Runs with rigid-ion Morse in LAMMPS 22 Jul 2025 determine at which biaxial strain in the (0001) plane the mean nearest-neighbour distance of SiO2 (P3_121) equals 1.599 Å, within 0.001 Å. The available runs cover 0, +1.2, +2.4 and +3.6 % and no other settings.

The first run, at 0 %, gives 1.593 Å. The value so far is too low. Since stretching a crystal usually moves its atoms apart, the search moves to +1.2 %, which gives 1.596 Å.

A straight line through the two latest results meets the target near +2.4 %, so the next run uses +2.4 % and returns 1.599 Å. The target of 1.599 Å is met within the tolerance, so no further run is needed.